For SiC (zinc blende), the task is to tune the thickness of a hydrogen-capped film with (110) faces until the ionisation energy is 4.941 eV, within 0.005 eV. Each setting is calculated with PBEsol in CP2K. Only the settings 4.6, 7.7, 10.8 and 13.9 Å are available for runs.

Our first calculation was done at 7.7 Å. It gives 4.992 eV. That is too high, and one run does not tell us which way to go, so we made a second run at 10.8 Å. It gives 4.957 eV.

We are closer but not there yet, so we continued in the same direction to 13.9 Å. It gives 4.944 eV. That meets the target of 4.941 eV within the tolerance, which ends the search after three runs.